**Screening crystals of space group Imm2 for a specified maximum zone-centre phonon frequency without LO shift**

Among 10 crystals of space group Imm2, we seek a maximum zone-centre phonon frequency without LO shift of 282 cm⁻¹, within 20 cm⁻¹. Each trial is one MACE-MPA-0 calculation in MACE.

Below, bulk modulus for each candidate, taken from earlier calculations.

\begin{tabular}{lr}
\hline
candidate & bulk modulus (GPa) \\
\hline
Zn3CdSn2O8 & 135 \\
ZrHfNbN3 & 270 \\
MgCd3HgTe5 & 34 \\
In4AgAu3O8 & 105 \\
Cd5TeSeS3 & 44 \\
In3Ag2Au3Pd4 & 109 \\
Si9Sn5 & 70 \\
HfTa2V2C5 & 309 \\
In7Sb4P3 & 49 \\
Mg2Cd2SiGeO8 & 157 \\
\hline
\end{tabular}

Guide: in earlier results for crystals of space group Imm2, the maximum zone-centre phonon frequency without LO shift is mostly higher where the bulk modulus is higher.

The search begins with In4AgAu3O8, giving 558 cm⁻¹. This is too high, so a crystal with a lower bulk modulus comes next: MgCd3HgTe5, with a bulk modulus of 34 GPa. It gives 236 cm⁻¹. A straight line through the last two results puts the target at a bulk modulus of about 44 GPa. Of the crystals left, Cd5TeSeS3 comes nearest (44 GPa), and it gives 253 cm⁻¹. The result is below the target, so we move to a higher bulk modulus and take In7Sb4P3, at 49 GPa. Result: 289 cm⁻¹. This is the one looked for. It agrees with 282 cm⁻¹ within the tolerance.